Finding the strain along [100] under uniaxial stress at which Zn5Te2Se2S (Imm2) reaches a given volume per atom

For Zn5Te2Se2S (Imm2), a volume per atom of 24.549 Å³ is wanted, with a tolerance of 0.010 Å³. The strain along [100] under uniaxial stress is changed from run to run, and the volume per atom is calculated each time with Stillinger-Weber in LAMMPS. It should be kept in mind that runs are possible at -2.4, -1.6, -0.8 and 0 % and at no other settings.

First, the calculation is run at −0.8 %, giving 24.482 Å³. The result obtained so far is too low. This can be corrected by using the fact that stretching a crystal usually gives it more volume. On that basis 0 % is chosen, giving 24.549 Å³. The target is therefore met within the tolerance, and the search ends here after two runs.